We search for the biaxial strain in the (110) plane that brings the volume per atom of Ag (fcc) to 16.773 Å³ ± 0.030 Å³. All runs use PBEsol in VASP. The choice of setting is limited to -1.5, -0.75, 0, +0.75 and +1.5 %.

The search begins at 0 %, which gives 16.639 Å³.

So far the value is too low. We know that stretching a crystal usually gives it more volume. The search therefore moves to +1.5 % and obtains 16.913 Å³.

A linear estimate from the last two runs puts the target near +0.73 %. We run at +0.75 %, the closest setting, and get 16.769 Å³.

This is within the tolerance, so the search ends.